**SiC (P6_3mc): setting the minimum direct gap by adjusting the shear strain between [0001] and [1-100]**

You wanted to know what shear strain between [0001] and [1-100] brings the minimum direct gap of SiC (P6_3mc) to 3.23 eV, give or take 0.01 eV. I ran WC calculations in FLEUR to find out. Bear in mind that the structures were relaxed with a different method, HSE06, before these runs. I should mention that I'm limited to 0, +1.5, +3 and +4.5 %, and runs at any other setting aren't possible.

To begin with I did a run at 0 % and got 3.28 eV. The first run used a setting at one end of the range, and its result was too high. That leaves only the settings on one side, so I tried +1.5 % next, which gave 3.26 eV. The last step helped but fell short, so the next run went further, to +4.5 %. The result was 3.18 eV. A straight line through the last two runs reaches the target at about +2.6 %. The nearest available setting is +3 %, which gave 3.23 eV. That falls within the tolerance, so no further runs were needed.

Below is a summary of each run mentioned above, kept in the order I ran them.

```
strain (%)  minimum direct gap (eV)
0                              3.28
1.5                            3.26
4.5                            3.18
3                              3.23
```